You wanted to know what pressure brings the volume per atom of Mg2ScPO2 (I4/mmm) to 12.6 Å³, give or take 0.1 Å³. I ran PBEsol calculations in VASP 6.6.1 to find out. The calculations can only be run at 0, 4, 8 and 16 GPa.

I started at 16 GPa, which gave 12.0 Å³.

Because pressure lowers the volume per atom, a value that is too low tells you which side of the range to search. I therefore went to 8 GPa and got 12.6 Å³.

That falls within the tolerance, so no further runs were needed.